**Finding the biaxial strain in the (001) plane that gives InAg (C2/m) a target mean nearest-neighbour distance**

At what biaxial strain in the (001) plane does InAg (C2/m) reach a mean nearest-neighbour distance of 2.8743 Å, to within 0.0010 Å? Calculations with r2SCAN in VASP 6.6.1 can settle this. The choice is limited to -3.6, -2.4, -1.2 and 0 %, so any answer has to be one of those.

The run at 0 % is the starting point, and it yields 2.8645 Å. Too low on the first try, and that try was already at one end of the range. So the remaining candidates all lie on one side, and the next run uses -1.2 %, giving 2.8712 Å. Right direction, not far enough yet. The run at -3.6 % gives 2.8783 Å. A straight line through the last two runs reaches the target at about -2.2 %. The nearest available setting is -2.4 %, which gives 2.8766 Å. Between -2.4 % and -1.2 % the result passes through 2.8743 Å, yet both land outside the tolerance. There is no setting in between to try. Of the two, -2.4 % comes closer, giving 2.8766 Å. Interpolating linearly, the target would be reached at roughly -1.9 %.